We ask at which uniaxial strain along z the band gap of BAs (zinc blende) reaches 0.85 eV, within 0.03 eV, and answer with r2SCAN calculations in the unnamed plane-wave code. Runs are available at -3, -2.5, -2, -1.5, -1, -0.5 and 0 % and at no other setting.

Our first run uses 0 % and returns 1.38 eV.

With the first run at an end setting already too high, the search continues in the one direction left open. It tries −1 % and obtains 1.21 eV.

The linear estimate from the last two runs points to about −3.12 %, so we run at −3 %, the closest available setting. It yields 0.86 eV.

This is within the tolerance, so the search ends.